Search over share of Te replaced by S for a wanted lattice parameter a of Cd2TeSe (R3m)

At which share of Te replaced by S would the lattice parameter a of Cd2TeSe (R3m) come to 7.30 Å, within 0.02 Å? This was determined by PBEsol calculations in VASP. Runs were possible only at the following settings: 0, 33.3, 66.7 and 100 %.

The search began at 0 %, which gave 7.71 Å.

A value that was too high came from the first run, which had used the setting at the end of the range. The search therefore continued with 33.3 % on the only side left, and this run gave 7.57 Å.

The last two runs, joined by a straight line, pointed to about 98 %. At 100 %, the closest available setting, the result was 7.30 Å.

This met the tolerance, and no further runs were needed. In total, three runs were made.